The aim is to find the share of As replaced by P at which AlGa3SbAs3 (Cm) has a lattice parameter c of 13.6077 Å, within 0.0200 Å. The runs were made with PBE in SIESTA 5.4.2. For this question the available settings are 0, 33.3, 66.7, 83.3 and 100 %. No other values can be computed.

At 100 %, the first run yields 13.4567 Å.

The first run used a setting at one end of the available range, and its result was too low. Only settings on one side of it remain, so the next run uses 66.7 %, which gives 13.6082 Å.

This is close enough to the target to fall within the tolerance, and the search finishes with two runs.